This section determines the share of Se replaced by S that brings the volume per atom of TaSe2 (CdI2 type) to 19.117 Å³ within 0.100 Å³. The calculations use PBE+D3(BJ) in VASP. Our calculations admit no settings other than 0, 25, 50, 75 and 100 %.

The first run, at 0 %, gives 21.035 Å³. An extreme setting starts the search, and its result exceeds the target. This leaves candidates on one side only. Among them, 50 % comes next and gives 19.760 Å³. Drawing a straight line through the last two results, we expect the target at about 75 %. The nearest setting we can use is 75 %, which yields 19.149 Å³. This meets the target 19.117 Å³ within the tolerance and ends the search after three runs.